The target is a minimum direct gap of 1.7 eV, within 0.1 eV, among 13 crystals of four elements. Each candidate is calculated separately with r2SCAN in the unnamed plane-wave code.

For each candidate, the volume per atom is known from earlier calculations:

<table>
<tr><th>candidate</th><th>volume per atom (Å³)</th></tr>
<tr><td>KNaGa2Te4 (I422)</td><td>30.9</td></tr>
<tr><td>La2Al3BiO9 (P-3m1)</td><td>10.8</td></tr>
<tr><td>ZnCd5Te4Se2 (P3m1)</td><td>31.9</td></tr>
<tr><td>Mg2TiGeO6 (C2/m)</td><td>9.4</td></tr>
<tr><td>AlGaInN3 (P3m1)</td><td>12.4</td></tr>
<tr><td>Ba2TaBiO6 (Amm2)</td><td>16.9</td></tr>
<tr><td>K2Au2GeSe4 (Fddd)</td><td>28.6</td></tr>
<tr><td>Mg2AlCuSe4 (I-42m)</td><td>23.9</td></tr>
<tr><td>BaCaTi2O6 (I-42m)</td><td>12.0</td></tr>
<tr><td>Cd2GeSnO6 (R3)</td><td>11.3</td></tr>
<tr><td>Sr3HfTi2O9 (P4/mmm)</td><td>12.7</td></tr>
<tr><td>AlGa2In3N6 (Cm)</td><td>13.2</td></tr>
<tr><td>CaLa2SiO6 (R-3)</td><td>12.4</td></tr>
</table>

In earlier results for crystals of four elements, volume per atom and minimum direct gap mostly move in opposite directions, a larger volume per atom coming with lower values of minimum direct gap. The next candidate is chosen accordingly.

First comes ZnCd5Te4Se2, which gives 0.8 eV.

That is too low, so a crystal with a smaller volume per atom comes next: K2Au2GeSe4, with 28.6 Å³. It gives 1.7 eV.

That meets the target of 1.7 eV, and the search stops after two runs.